The formation energy of GeSn3O8 (C2/m) as a function of share of Sn replaced by Ti

For GeSn3O8 (C2/m), we want the share of Sn replaced by Ti at which its formation energy equals -1.8198 eV/atom within 0.0500 eV/atom. Runs with MACE-MPA-0 in MACE settle this. Calculations were possible only at 0, 33.3, 66.7 and 100 %.

The search begins at 100 %, with a result of -2.8169 eV/atom. Because the starting setting was already at the edge of the range, a result that is too low leaves the search with only one direction to move in. Trying 33.3 % next gives -2.1209 eV/atom. A straight line through the last two runs reaches the target at about 4 %. The nearest available setting is 0 %, which gives -1.7906 eV/atom. Since the result now agrees with the target within the tolerance, no further runs are needed.